At which strain along [001] under uniaxial stress does CdP4 (P2_1/c) attain a volume per atom of 20.13 Å³, within 0.01 Å³? The question was addressed by a series of PBEsol calculations in GPAW. Only the settings 0, +0.75, +1.5 and +2.25 % can be used for the runs.

An initial calculation at +2.25 % resulted in 20.25 Å³. As the result is too high and stretching a crystal usually gives it more volume, the search was moved accordingly. With +1.5 %, 20.19 Å³ was obtained. From a straight line through the last two points, the target is expected at approximately +0.75 %, so the nearest available setting, +0.75 %, was used next, giving 20.13 Å³. This is within the tolerance of the target, and the search was ended after three runs.